At what share of Mn replaced by Fe does the lattice parameter b of Mn3Co2Ni7 (P2/m) reach 3.5174 Å, within 0.0050 Å? To be settled by r2SCAN calculations in the unnamed code. Only 0, 33.3, 66.7 and 100 % can be run, and nothing else is available.

Starting at 33.3 % gives 3.5534 Å. The value is too high, but a single run gives no direction. Tried 66.7 % next and got 3.5186 Å. That meets the target of 3.5174 Å within tolerance. No further runs needed.